## Search over biaxial strain in the (001) plane for a target mean nearest-neighbour distance in TiSiO4 (F-43m)

At what biaxial strain in the (001) plane does the mean nearest-neighbour distance of TiSiO4 (F-43m) come to 1.652 Å, within 0.001 Å? To answer this, we ran calculations with PBEsol in VASP at a sequence of settings. Only the settings -1.5, 0, +1.5 and +3 % were available for runs, and no values between them have been computed.

The search opened with a run at 0 %, which gave 1.655 Å. The value obtained so far was too high, and since stretching a crystal usually moves its atoms apart, the search moved to -1.5 %, which gave 1.651 Å. That is close enough to the target of 1.652 Å, and no further runs were needed.